# Finding the strain along [100] under uniaxial stress that gives SiGe7 (P-4m2) the wanted volume per atom

Here we search for the strain along [100] under uniaxial stress at which the volume per atom of SiGe7 (P-4m2) equals 22.25 Å³ to within 0.02 Å³, using r2SCAN in VASP. The workflow supports runs at -1, 0, +1 and +2 % and at no other settings.

The starting point is +2 %, with a result of 22.71 Å³. With the value too high at this point, the physics helps: stretching a crystal usually gives it more volume. Following that, the next setting is +1 %, which gave 22.53 Å³. A straight line through the last two runs reaches the target at about -0.6 %. The nearest available setting is -1 %, which gives 22.26 Å³. We have our answer: -1 %, with a result of 22.26 Å³. That took three runs.

Below is the full list of runs described so far, in the order in which they were made.

| strain (%) | volume per atom (Å³) |
|---|---|
| 2 | 22.71 |
| 1 | 22.53 |
| -1 | 22.26 |